# MgZnTe2 (P3m1): biaxial strain in the (11-20) plane needed for a chosen band gap

Target: a band gap of 2.130 eV for MgZnTe2 (P3m1), within 0.020 eV, to be reached by adjusting the biaxial strain in the (11-20) plane. Runs use HSE06@PBE in GPAW 26.7.0. These calculations use structures previously relaxed with PBEsol. Runs are possible only at 0, +1.5, +3 and +4.5 %.

Run one is at +1.5 % and gives 2.016 eV. Too low. With one point the direction is unknown, so the next run is at 0 %, giving 2.142 eV. 0 % meets the target with 2.142 eV, after two runs. An interpolation between runs puts exactly 2.130 eV at about +0.14 %.